The minimum direct gap of BiSBr (Pnma) as a function of strain along [010] under uniaxial stress

For BiSBr (Pnma), we seek the strain along [010] under uniaxial stress at which the minimum direct gap equals 1.949 eV within 0.006 eV, using PBE+D3 calculations in GPAW 26.7.0. Structural relaxation was done beforehand, with r2SCAN+D3(BJ). For reference, the available settings are 0, +1.2, +2.4 and +3.6 %, and no others.

A first run is made at 0 %. The result is 2.000 eV. A value above the target at the outermost setting leaves settings on one side only. The next, +1.2 %, yields 1.969 eV. A linear estimate based on the two most recent runs points to about +2.0 %. Running at the nearest setting, +2.4 %, gives 1.937 eV. The search stops here with no setting found. The target of 1.949 eV falls between the results for the neighbouring settings +1.2 % and +2.4 %, but both miss the tolerance. The closest result is 1.937 eV, for +2.4 %. Between them, a straight line reaches the target at about +1.9 %.